The question here is which of 16 crystals that contain sulfur has a density of 7.0 g/cm³ to within 0.1 g/cm³. We calculate the density candidate by candidate with r2SCAN+D3(BJ), using VASP 6.6.1.

Below, the candidates are listed together with their known mean atomic mass.

```
candidate,structure,mean atomic mass (u)
SnS2,P4_2/nmc,61
NbWMo2S8,Pmm2,60
Mo2TeSe2S,Pm,85
SiTeS,Ima2,63
TiS2,R3m,37
NbMo3S8,P-6m2,53
NbWSe2S2,Pm,83
NaGaS2,P-6m2,39
Bi3SbTe3SeS2,Cm,127
W3MoTe2SeS5,Pm,95
ZnIn2S4,R3m,60
SrBi2S6,P-31m,78
Ga3In3Se4S2,Cm,78
Sn2SO3,R-3m,53
Sn2Se3S,Cm,84
GaIn3Se2S2,R3m,80
```

We are guided by earlier results for crystals that contain sulfur, in which a higher mean atomic mass mostly came with a higher density.

For Ga3In3Se4S2, the first candidate, we obtain 4.9 g/cm³.

To bring the result up, we pick a crystal with a higher mean atomic mass, namely Bi3SbTe3SeS2 (127 u), and obtain 6.9 g/cm³.

This is close enough to 7.0 g/cm³ to satisfy the tolerance, and we take this crystal as the result.